## Selecting crystals of the NiAs type by their maximum zone-centre phonon frequency without LO shift: a worked example

Goal: among 12 crystals of the NiAs type, find one whose maximum zone-centre phonon frequency without LO shift is 122.93 cm⁻¹ within 10.00 cm⁻¹. Method: MACE-MPA-0 calculations in MACE, one candidate after another.

Before choosing, we collect what is already known. Earlier calculations provide the mean nearest-neighbour distance for each candidate:

| candidate | mean nearest-neighbour distance (Å) |
|---|---|
| FePd | 2.69 |
| AuSn | 2.87 |
| NbS | 2.53 |
| CuSn | 2.64 |
| ZrTe | 2.91 |
| LiB | 2.00 |
| PtBi | 2.85 |
| CoTe | 2.62 |
| RhTe | 2.76 |
| NiP | 2.34 |
| KI | 3.61 |
| TaS | 2.52 |

Earlier results for crystals of the NiAs type show that those with a larger mean nearest-neighbour distance mostly have a lower maximum zone-centre phonon frequency without LO shift. This rule guides the choice of the next candidate.

The first candidate is ZrTe. Its maximum zone-centre phonon frequency without LO shift comes out as 201.75 cm⁻¹. This is too high, so the next candidate should have a larger mean nearest-neighbour distance. We take KI, whose mean nearest-neighbour distance is 3.61 Å. It gives 129.11 cm⁻¹. This crystal meets the target of 122.93 cm⁻¹ within the tolerance. The search ends here, after two runs.